## Finding the pressure that gives IrO2 (rutile) the wanted lattice parameter a

Calculations with SIESTA at the LDA level are employed to determine the pressure at which the lattice parameter a of IrO2 (rutile) equals 4.4159 Å within 0.0020 Å. Calculations are available only at 0, 1.5, 3 and 6 GPa, so the answer has to be drawn from these settings.

The search begins at 0 GPa, where the result is 4.4238 Å.
The result so far was too high, and since pressure usually shortens the lattice parameters, the next run used 1.5 GPa, which gave 4.4152 Å.
Since this meets the target of 4.4159 Å within the tolerance, the search ended here, having required two runs in all.
Exactly 4.4159 Å would, by interpolation between the runs, be attained near 1.38 GPa.